At which pressure does the lattice parameter a of MgCd2Sn3O6 (P4mm) reach 3.959 Å, to within 0.003 Å? Calculations with PBE+D3(BJ) in VASP can answer that. The search is confined to 0, 1.5, 3 and 4.5 GPa, as these are the only settings at which runs can be made.

The search opens at 1.5 GPa, with a result of 3.977 Å. The result so far is too high, and physics points the way: pressure usually shortens the lattice parameters. Moving accordingly to 3 GPa gives 3.958 Å.

Close enough: the search is complete. Interpolated between the calculated points, the setting for exactly 3.959 Å comes to about 2.92 GPa.